Using PBEsol in SIESTA 5.4.2, we look for the share of Sb replaced by As at which the volume per atom of AlIn2BSb4 (Pmm2) equals 23.95 Å³ to within 0.30 Å³. Keep in mind that calculations are available only at 0, 12.5, 62.5, 87.5 and 100 %, so the answer has to be one of these settings.

We start at 62.5 % and obtain 25.25 Å³. Too high. To learn which direction helps, we make a second run at 100 % and obtain 23.15 Å³.

The linear estimate through the last two runs is about 86 %. At 87.5 %, the nearest setting available, the result is 23.81 Å³. The target is met within the tolerance, and the search is complete.